# Finding the thickness of a film with (001) faces that gives Ca2Sn (Pnma) a chosen surface energy

Here the thickness of a film with (001) faces serves as the setting to be tuned. The goal is a surface energy of 0.787 J/m² for Ca2Sn (Pnma), within 0.008 J/m², as calculated with PBE in VASP 6.6.1. The search is restricted to 4.8, 9.6, 14.4 and 19.2 Å, since runs are possible at these settings alone.

A first calculation is made at 19.2 Å. It yields 0.954 J/m². The first run was made at an extreme setting. Its result was too high. This left only the settings on one side as candidates. The next choice was 9.6 Å, which gave 0.925 J/m². The target has not yet been reached in this direction. Continuing to 4.8 Å gives 0.786 J/m². The run at 4.8 Å gives 0.786 J/m², which meets the target. In total, three runs were needed.